# Finding a crystal with a chosen minimum direct gap among crystals that contain molybdenum

Among 11 crystals that contain molybdenum, we search for one whose minimum direct gap is 1.36 eV within 0.03 eV. The candidates are calculated one by one with vdW-DF-cx, using Quantum ESPRESSO. Before these calculations, the structures were relaxed with a different method, PBE+D3(BJ).

For every candidate we already know the mean atomic mass, as listed below.

| candidate | structure | mean atomic mass (u) |
|---|---|---|
| MoSeS | P-3m1 | 69 |
| WMoTe4 | P-6m2 | 132 |
| WMoSe2S2 | P3m1 | 84 |
| Mo4Te2Se3S3 | Pm | 81 |
| MoS2 | P6_3/mmc | 53 |
| MoTeS | R3m | 85 |
| WMoSe4 | P-6m2 | 99 |
| W2Mo2Se5S3 | P3m1 | 88 |
| MoSeS | R3m | 69 |
| Mo4SeS7 | Cm | 57 |
| ZrMo2O8 | P-3m1 | 37 |

In crystals that contain molybdenum, as earlier results show, the minimum direct gap mostly decreases as the mean atomic mass becomes higher. This served as our guide in the search.

We start with ZrMo2O8, which gives 3.21 eV. The result is above the target. We therefore pick WMoTe4, whose mean atomic mass is higher at 132 u, and obtain 0.99 eV. Too low, so we move to a lower mean atomic mass. The candidate WMoSe4 has 99 u and gives 1.34 eV. This is within the tolerance of the target value, so this crystal is the one we wanted and no further candidates need to be checked.